Task: find the biaxial strain in the (001) plane that gave Si2N2O (Cmc2_1) a volume per atom of 11.936 Å³, to within 0.030 Å³. The calculations were done with PET-OMat-S in UPET. Calculations were limited to the settings -3, -2, -1 and 0 %.

We began at 0 % and obtained 12.156 Å³. The result so far was too high. Since stretching a crystal usually gives it more volume, the next run used −1 %, which gave 11.944 Å³. The result was close enough to 11.936 Å³, within the tolerance, and the search stopped here.